## Tuning the band gap of Mg2ZnCdS4 (Pm) by biaxial strain in the (010) plane

Which biaxial strain in the (010) plane gives Mg2ZnCdS4 (Pm) a band gap of 2.927 eV, within 0.010 eV? Runs with HSE06@PBE in GPAW settle it. The structures used here are PBEsol relaxations. Calculations can be done at 0, +0.75, +1.5 and +2.25 % and at no other setting.

A run at +0.75 % yields 3.086 eV. The value is above the target. With one run the direction is unknown, so a second run follows at +1.5 %. It gives 3.006 eV. By a straight line through the last two points, the target lies at about +2.24 %. +2.25 % is the nearest setting and gives 2.921 eV. The result lies within the tolerance, so no further run is needed.